The aim is to find, by calculation with PET-MAD-S 1.6 in UPET 0.3.1, the biaxial strain in the (10-10) plane for which the mean nearest-neighbour distance of AlGa5InSb7 (R3m) equals 2.667 Å within 0.001 Å. Calculations are available at 0, +0.8, +1.6 and +2.4 % and at no other settings.

At +0.8 %, the starting point, the result is 2.680 Å.

The value so far is too high. Since stretching a crystal usually moves its atoms apart, the next setting is 0 %, which gives 2.668 Å. Thus 0 % is the setting sought, with a value of 2.668 Å, found after two runs.